Among 15 crystals that contain zinc, find one with a band gap of 1.5 eV (tolerance 0.2 eV). Calculations: HSE06@PBE in GPAW 26.7.0, one candidate per run. All structures had been relaxed with PBEsol before these runs. Each candidate's mean atomic mass is known in advance:

| candidate | mean atomic mass (u) |
|---|---|
| Zn4SnS6 (Cc) | 52.05 |
| SrZnSO (Cmcm) | 50.26 |
| Zn6Te4SeS (C2) | 84.48 |
| ZnSiO3 (R3c) | 28.29 |
| Mg2Zn3HgO6 (C2) | 45.11 |
| Cs3ZnCl5 (I4/mcm) | 71.26 |
| ZnCdTeSe (Pmm2) | 96.09 |
| Zn4TeSeS2 (I-42m) | 66.53 |
| ZnSiN2 (P3m1) | 30.37 |
| ZnAl2GeN4 (Pm) | 31.00 |
| Zn2HgTe2Se (I-4m2) | 110.92 |
| Zn3CdSe4 (Pm) | 78.05 |
| MgZn2SeS2 (Imm2) | 49.69 |
| Cs4ZnHgCl8 (Pm) | 77.23 |
| ZnCd2SeS2 (P3m1) | 72.22 |

For crystals that contain zinc, previous calculations show mean atomic mass and band gap mostly moving in opposite directions: a higher mean atomic mass, a smaller band gap. The choice follows from that. First up: SrZnSO, giving 3.7 eV. Too high. A higher mean atomic mass should help, so Zn6Te4SeS (84.48 u) comes next and yields 2.0 eV. By a linear estimate the target needs a mean atomic mass of about 94.54 u. I ran ZnCdTeSe (96.09 u), the nearest remaining, and got 1.4 eV. That is the one, so no further candidates need to be checked.